Using GPAW with PW91, we screen 14 films that contain phosphorus one by one for an ionisation energy of 5.576 eV within 0.030 eV. Before these calculations, each structure was relaxed with PBEsol.

From earlier calculations, the candidates have the following band gaps:

```
candidate,crystal structure,film,band gap (eV)
ZnP2(001),P4_12_12,9.2 Å,1.43
Ga2PN(100),Pmn2_1,3.5 Å,2.82
In3As2P(11-20),P3m1,8.5 Å,0.99
GaInSbP(11-20),R3m,8.4 Å,0.91
AlInP2(11-20),P3m1,18.0 Å,1.31
In2PN(110),–,"8 Å, N at the surface",0.21
In2BiP(110),–,"8 Å, Bi at the surface",0.15
GaInBP3(11-20),P3m1,3.7 Å,1.68
GaInAsP(11-20),P3m1,8.1 Å,1.56
Al2GaAsP2(11-20),P3m1,5.9 Å,0.40
InP(110),–,"8 Å, P at the surface",1.29
Ga2InAs2P(11-20),P3m1,8.1 Å,1.15
Al2SbP(11-20),R3m,4.1 Å,1.88
Ga2AsP(11-20),R3m,3.9 Å,1.76
```

Earlier results for films that contain phosphorus show that a larger band gap mostly goes with a higher ionisation energy, which guides the choice.

For AlInP2(11-20), the first candidate, the ionisation energy is 5.292 eV. The value is too low. Ga2AsP(11-20), with a larger band gap (1.76 eV), gives 5.315 eV. The result falls short of the target. Next is Al2SbP(11-20), with a larger band gap of 1.88 eV, which yields 5.397 eV. This is too low, so a crystal with a larger band gap follows: Ga2PN(100) (2.82 eV), giving 5.573 eV. This crystal fulfils the requirement, and the search is complete after four runs.